We want the lattice parameter a of Bi2Se3 (Pnma) at 11.2104 Å, within 0.0300 Å. Calculations with PET-OMAD-S in UPET tell us which pressure achieves this. We restrict the search to 0, 1.5, 3 and 6 GPa, since these are the only settings at which a run is possible.

At 0 GPa, our first run yields 11.7512 Å. The last value is too high, and pressure usually shortens the lattice parameters. So we step to 1.5 GPa, where the calculation returns 11.5109 Å. A straight line through the last two runs reaches the target at about 3.4 GPa. The nearest available setting is 3 GPa, which gives 11.3929 Å. If we draw a straight line through the last two results, it hits the target near 5.3 GPa. At 6 GPa, the nearest setting, we obtain 11.2229 Å. This result meets the target within the tolerance, and the search ends.